**Selecting a crystal with a target band gap from crystals that contain gallium**

The question addressed here is which of 13 crystals that contain gallium has a band gap of 4.705 eV, within 0.200 eV. The band gap is calculated with r2SCAN+rVV10 in VASP 6.6.1 for one candidate at a time. Structural relaxation had been performed earlier with r2SCAN, and the resulting crystal structures were used as they were. Each candidate's mean atomic mass is available beforehand and is given in the following table.

| candidate | structure | mean atomic mass (u) |
|---|---|---|
| AlGaO3 | R3c | 28.9 |
| GaNiIrBi | Pmn2_1 | 132.4 |
| AlGa3O6 | R3 | 33.2 |
| ZnAlGaS4 | I-4 | 41.5 |
| La5Ga3 | P6_3/mcm | 113.0 |
| AlGa3In2Sb5As | Cm | 95.8 |
| AlGa3Sb2As2 | Pmm2 | 78.7 |
| MgGaNi2 | Heusler | 52.9 |
| AlGaIn8As10 | Cm | 88.2 |
| GaCuHg2S4 | I-4 | 82.8 |
| GaIn2As3 | Imm2 | 87.4 |
| Ga2Au | antifluorite | 112.1 |
| GaMoO4 | Cmmm | 38.3 |

For crystals that contain gallium, earlier results indicate that a higher mean atomic mass mostly comes with a smaller band gap. This relation is used to direct the search.

1. For the first candidate, La5Ga3, the result is 0.000 eV.
2. Since this is too low, a crystal with a lower mean atomic mass is taken next: AlGaO3, with a mean atomic mass of 28.9 u, which gives 4.768 eV.

The search therefore ends with this crystal, which matches the target of 4.705 eV after two runs.